Among 16 films that contain magnesium, one with a surface energy of 1.560 J/m² to within 0.070 J/m² is sought. Candidates are calculated one after another, using PBEsol in the unnamed plane-wave code. The table below lists the mean nearest-neighbour distance of each candidate, taken from earlier calculations.

| candidate | crystal structure | film | mean nearest-neighbour distance (Å) |
|---|---|---|---|
| MgSnAs2(11-20) | R3m | 4.3 Å | 2.530 |
| MgTaNbO6(101) | P-42_1m | 8.4 Å | 1.898 |
| MgSiO3(110) | Cmcm | 10.3 Å | 1.805 |
| MgNi2Sn(110) | Heusler | 8.6 Å | 2.566 |
| Mg2InCuS4(100) | I-42m | 14.0 Å | 2.359 |
| Mg3N2(11-20) | R-3c | 5.4 Å | 2.022 |
| MgCdO2(10-10) | R-3m | 3.6 Å | 2.081 |
| MgZn3O4(010) | Cm | 4.9 Å | 1.894 |
| MgZn2Te3(100) | Imm2 | 8.7 Å | 2.617 |
| La2MgMnO6(11-20) | R-3 | 11.0 Å | 1.977 |
| Mg2ZnO3(11-20) | P-3m1 | 6.0 Å | 1.997 |
| MgMoN2(11-20) | P6_3/mmc | 4.3 Å | 1.921 |
| Mg2Ge(110) | antifluorite | 6.7 Å | 2.729 |
| MgAl5(010) | C2/m | 7.3 Å | 2.790 |
| NaMgAs(001) | P4/nmm | 14.2 Å | 2.823 |
| MgZn4Te5(11-20) | R3m | 6.5 Å | 2.603 |

Earlier results for films that contain magnesium show that those with a larger mean nearest-neighbour distance mostly have a lower surface energy. This guides the choice of candidates.

Starting with Mg2InCuS4(100), the calculated surface energy is 1.139 J/m². Since the value falls short of the target, the search moves to a smaller mean nearest-neighbour distance and takes MgCdO2(10-10) (2.081 Å). Its result is 1.438 J/m². A straight line through the last two results places the target at a mean nearest-neighbour distance of about 1.968 Å. Of the remaining candidates, La2MgMnO6(11-20) comes closest, at 1.977 Å, and gives 1.217 J/m². The value for La2MgMnO6(11-20) runs counter to the rule of thumb and moves away from the target. Factors other than the mean nearest-neighbour distance evidently contribute, and further candidates are examined. With the value too low, the next choice is MgSiO3(110), whose mean nearest-neighbour distance of 1.805 Å is smaller. The calculation gives 1.529 J/m². The value is within the tolerance of the target, so this is the crystal that was looked for, and four runs were needed.